Determination of the pressure at which TiRu (CsCl type) attains a prescribed lattice parameter a

The question addressed here is which pressure yields a lattice parameter a of 3.0520 Å for TiRu (CsCl type), within 0.0010 Å. It is answered by MACE-MPA-0 calculations in MACE. Runs can be carried out at 0, 1.5, 3, 4.5 and 6 GPa and at no other settings.

The first calculation, at 0 GPa, gives 3.0768 Å. Because pressure usually shortens the lattice parameters, and the current value is too high, the search was moved to 1.5 GPa. There, 3.0703 Å was obtained. The straight line through the two latest values crosses the target at roughly 5.7 GPa. Accordingly, 6 GPa is chosen as the nearest available setting, and 3.0523 Å is obtained. Since the deviation from 3.0520 Å is within the tolerance, this setting was accepted and the search was terminated after three runs.

In the following table, every run described above is reported in the order of execution.

| pressure (GPa) | a (Å) |
|---|---|
| 0 | 3.0768 |
| 1.5 | 3.0703 |
| 6 | 3.0523 |